### Searching among crystals that contain indium for a crystal with a given Fermi velocity

Here I look among 15 crystals that contain indium for one with a Fermi velocity of 5.272 ×10⁵ m/s within 0.300 ×10⁵ m/s, calculating each candidate in turn with rev-vdW-DF2 in VASP 6.6.1. I start from the mean nearest-neighbour distances found in earlier calculations, listed here for each candidate.

| candidate | structure | mean nearest-neighbour distance (Å) |
|---|---|---|
| InAgSi | I4mm | 2.87 |
| InRh | CsCl type | 2.78 |
| GaInPI | P4mm | 2.83 |
| InAg2Au | P4/mmm | 2.92 |
| InCu2Au | P4/mmm | 2.75 |
| InNiSb | half-Heusler | 2.71 |
| InBSbAs | R3m | 2.31 |
| AlInBrN | R3m | 2.13 |
| In2CuAg | P4mm | 2.81 |
| InAu2Pd | Pmmm | 2.90 |
| InBP2 | P-6m2 | 2.24 |
| In2PN | P-6m2 | 2.30 |
| GaInAgPt | F-43m | 2.86 |
| In2PN | P-3m1 | 2.51 |
| InNiSi | I4mm | 2.55 |

In earlier results for crystals that contain indium, the Fermi velocity is mostly higher when the mean nearest-neighbour distance is larger. This tells me which candidate to try.

For In2CuAg, my first candidate, I obtain 9.857 ×10⁵ m/s. The value is too high, so the next candidate is InBSbAs, with a smaller mean nearest-neighbour distance of 2.31 Å. It yields 8.139 ×10⁵ m/s. The result is above the target. Next I try AlInBrN, whose mean nearest-neighbour distance is smaller (2.13 Å), and obtain 5.342 ×10⁵ m/s. This crystal meets the requirement, and the search ends.